Finding the pressure that gives HfSi4Ge4C (R3m) a chosen mean nearest-neighbour distance

This example asks at which pressure the mean nearest-neighbour distance of HfSi4Ge4C (R3m) equals 2.2147 Å, to within 0.0020 Å. We answer it by calculations in Quantum ESPRESSO with PBEsol. Calculations are available only at the following settings: 0, 2.5, 5 and 7.5 GPa.

We start at 0 GPa and obtain 2.2576 Å. The value so far is too high. Since pressure usually brings the atoms closer together, the next setting should lie on the side this indicates, so we try 5 GPa. It gives 2.2275 Å.

If we draw a straight line through the last two results, it meets the target near 7.1 GPa. We run at 7.5 GPa, the closest setting available, and obtain 2.2146 Å. This lies close enough to the target, and we stop here.